# Which biaxial strain in the (001) plane brings the volume per atom of TiO2 (C2/m) to a set value?

At which biaxial strain in the (001) plane does the volume per atom of TiO2 (C2/m) reach 11.986 Å³, within 0.020 Å³? You answer this with PBE calculations in Quantum ESPRESSO. Only the settings -1.6, -0.8, 0, +0.8 and +1.6 % are available for runs.

At 0 %, the first calculation yields 12.180 Å³. So far the result is too high. We know that stretching a crystal usually gives it more volume. This tells us which side to search, and the next run uses −1.6 %, which gives 11.983 Å³. That meets the target within the tolerance. The search ends here, after two runs. Exactly 11.986 Å³ corresponds to about −1.576 %, interpolated between the runs.